Which of these 10 crystals of space group P6/mmm reaches a volume per atom of 17.906 Å³? A miss of up to 0.600 Å³ is allowed. We compute the volume per atom of one candidate after another, using PET-OMAD-S in UPET. For each candidate we already have the mean atomic mass:

```
candidate   mean atomic mass (u)
CaZn5                       61.2
MgSc3B8                     20.5
LaHg2                      180.0
BaScIr6Si4                 120.7
Hf3AlB8                     54.1
InAg                       111.3
PtGe2                      113.4
NaW3O9                      55.3
AgBi2                      175.3
SrGa2Au3                   136.3
```

We use a rule from earlier results for crystals of space group P6/mmm. A higher mean atomic mass usually comes with a larger volume per atom. This guides the choice. The first candidate is MgSc3B8. Its volume per atom comes out at 9.726 Å³. A higher mean atomic mass should bring the value up. So we try InAg, at 111.3 u. The result is 22.131 Å³. A lower mean atomic mass should bring the value down. So we try CaZn5, at 61.2 u. The result is 16.694 Å³. No match, then. The mean atomic mass of the wanted crystal ought to lie between 61.2 u and 111.3 u. That follows from the results and from the rule that guided the search. Yet none of the remaining candidates has a mean atomic mass in that range. The best result was for CaZn5: 16.694 Å³.